The task is to find the biaxial strain in the (110) plane at which TiPt3 (Cu3Au type) has a density of 17.06 g/cm³, within 0.01 g/cm³. The calculations are carried out with MEAM in LAMMPS. Calculations are possible at -0.5, 0, +0.5 and +1 %, but not at any setting in between.

A first run at 0 % yields 17.14 g/cm³. Our value is too high. It is known that stretching a crystal usually lowers its density, so the search continues with +1 %. This gives 16.97 g/cm³. From a straight line through the two most recent points, the target lies near +0.47 %. At +0.5 %, the nearest available setting, the result is 17.06 g/cm³. The target of 17.06 g/cm³ is met within the tolerance, and the search ends here.

The table below lists every run described above, in the order in which they were carried out.

| strain (%) | density (g/cm³) |
|---|---|
| 0 | 17.14 |
| 1 | 16.97 |
| 0.5 | 17.06 |